We look for the biaxial strain in the (0001) plane at which Co10NiCu (P3m1) has a volume per atom of 10.708 Å³, within 0.030 Å³, using MACE-MPA-0 calculations in MACE 0.3.16. Calculations are available only at the following settings: -1.6, -0.8, 0, +0.8 and +1.6 %.

We start at +0.8 % and obtain 11.101 Å³. The value so far is too high. Since stretching a crystal usually gives it more volume, the next run moves to 0 %, which gives 10.974 Å³. The linear estimate from the last two runs is about −1.68 %. We take −1.6 %, the nearest setting available, and obtain 10.722 Å³. With this value inside the tolerance, no further runs are needed.